Calculations with Tersoff in LAMMPS 22 Jul 2025 are used to determine the biaxial strain in the (001) plane at which the volume per atom of SiO2 (Imma) equals 20.07 Å³, within 0.02 Å³. Runs can be performed at 0, +0.75, +1.5 and +2.25 %, and at no other setting.

At 0 %, the first run yields 19.71 Å³. It is known that stretching a crystal usually gives it more volume. As the value was too low, the search moved to +0.75 %, and the result was 19.83 Å³.

A straight line through the last two runs reaches the target at about +2.25 %. The nearest available setting is +2.25 %, which gives 20.07 Å³. The deviation from the target is within the tolerance. The search therefore ends.